The question was which of 10 crystals of four elements has a bulk modulus of 109.06 GPa, within 4.00 GPa. I calculated the bulk modulus one candidate at a time with HSE06 in the unnamed plane-wave code. For each candidate, the mean nearest-neighbour distance is known from previous calculations:

| candidate | structure | mean nearest-neighbour distance (Å) |
|---|---|---|
| CaMg2Hg3O6 | C2/m | 2.0228 |
| Ti4NiPt3Ge4 | P-43m | 2.4882 |
| AlGaAu2O4 | R-3m | 1.9931 |
| NiAuSnSb | P3m1 | 2.6341 |
| HfZn3Al2Ga | C2/m | 2.7729 |
| Ti6AlSnC2 | Fm-3m | 2.2607 |
| Al3CuP2Se2 | P-4m2 | 2.3890 |
| Al4Co2AgRu | I4/mmm | 2.4678 |
| Si3Ge2SnN8 | Pm | 1.7696 |
| SrTaNiAs2 | I-4m2 | 2.6611 |

For crystals of four elements, previous results suggest that the mean nearest-neighbour distance and the bulk modulus mostly move in opposite directions. Candidates with a larger mean nearest-neighbour distance should therefore have a lower bulk modulus, and I chose on that basis.

I started with HfZn3Al2Ga, which gave 82.72 GPa.

The value was below the target. Going to a smaller mean nearest-neighbour distance meant NiAuSnSb, at 2.6341 Å, which gave 103.36 GPa.

That is too low, so the next candidate needed a smaller mean nearest-neighbour distance: Ti4NiPt3Ge4, with 2.4882 Å. It gave 170.51 GPa.

Unfortunately, the search ended without finding it. What the results and the search rule point to is a mean nearest-neighbour distance between 2.4882 Å and 2.6341 Å, and there is no untested candidate left in that range. The closest value was that of NiAuSnSb, at 103.36 GPa.